Calculations with optB88-vdW in CP2K are made for one candidate after another, to find which of 9 crystals of the CdI2 type has a density of states near the Fermi level of 0.30 states/eV per atom within 0.02 states/eV per atom.

For each candidate, previous calculations provide the mean nearest-neighbour distance, as shown below.

| candidate | mean nearest-neighbour distance (Å) |
|---|---|
| RuSe2 | 2.521 |
| LiAu2 | 2.696 |
| TaSe2 | 2.617 |
| TaS2 | 2.480 |
| Ti2C | 2.117 |
| Ta2C | 2.191 |
| HfTe2 | 2.907 |
| Hf2C | 2.267 |
| GeSe2 | 2.625 |

Earlier results for crystals of the CdI2 type show that those with a larger mean nearest-neighbour distance mostly have a lower density of states near the Fermi level. This guides the choice of candidates.

The search begins with TaSe2. Its density of states near the Fermi level is calculated as 0.57 states/eV per atom. As the value is above the target, LiAu2 is tried next, having a larger mean nearest-neighbour distance (2.696 Å). It yields 0.26 states/eV per atom. From a straight line through the last two points, a mean nearest-neighbour distance of about 2.686 Å is expected to meet the target. GeSe2 comes closest at 2.625 Å and gives 0.31 states/eV per atom. The crystal therefore meets the requirement, and the search stops after three runs.